The aim is to identify, among 9 crystals of the CsCl type that contain ruthenium, one with a lattice parameter a of 3.1686 Å within 0.0090 Å. The candidates are calculated one after the other with optB88-vdW in CP2K.

The candidates are listed below together with their mean atomic mass, which is already known.

```
candidate  mean atomic mass (u)
LuRu                        138
NbRu                         97
VRu                          76
GaRu                         85
AlRu                         64
HfRu                        140
RuSi                         65
TiRu                         74
TaRu                        141
```

In earlier results for crystals of the CsCl type that contain ruthenium, the lattice parameter a mostly rises with the mean atomic mass, a higher mean atomic mass going with a larger lattice parameter a. This trend guides the selection.

A value of 3.0044 Å results for AlRu, the first candidate. The value is too low. The next candidate is therefore NbRu, whose mean atomic mass is higher, at 97 u, and for which 3.1731 Å is obtained. This crystal meets the target of 3.1686 Å within the tolerance and is thus the one that was sought. The search required two runs.